A crystal with a formation energy of -1.65 eV/atom (tolerance 0.10 eV/atom) is sought among 16 crystals that contain magnesium. Each candidate is calculated in turn, using PBE in CP2K 2026.2. For reference, the volume per atom of each candidate, known from previous calculations, is tabulated here.

| candidate | structure | volume per atom (Å³) |
|---|---|---|
| Mg2SeS | P4/mmm | 19.824 |
| Li2MgSn | Heusler | 19.339 |
| La2MgO4 | I4/mmm | 14.008 |
| MgAu | R-3m | 19.474 |
| MgZn4O5 | R3m | 12.480 |
| MgZn2Cd2Te5 | C2/m | 26.955 |
| MgZn5O6 | C2 | 12.466 |
| MgTi2PbO6 | I4mm | 13.732 |
| MgAg3 | Cmmm | 18.128 |
| Ca2MgCdF8 | Pmm2 | 13.185 |
| MgSi2B2 | Pnnm | 14.039 |
| BaMgTi2O6 | R3m | 13.026 |
| MgCdTe2 | P3m1 | 35.718 |
| LiMg2Ge | F-43m | 19.228 |
| MgZn3Se4 | I-42m | 24.713 |
| Lu2Mg | R32 | 27.477 |

The selection was guided by earlier results for crystals that contain magnesium, according to which those with a larger volume per atom mostly have a higher formation energy.

Starting with MgAu, a formation energy of -0.36 eV/atom is obtained.

Above target, hence a candidate with a smaller volume per atom: MgZn4O5 (volume per atom 12.480 Å³) gives -1.64 eV/atom.

This crystal is the one sought, and the search ends here.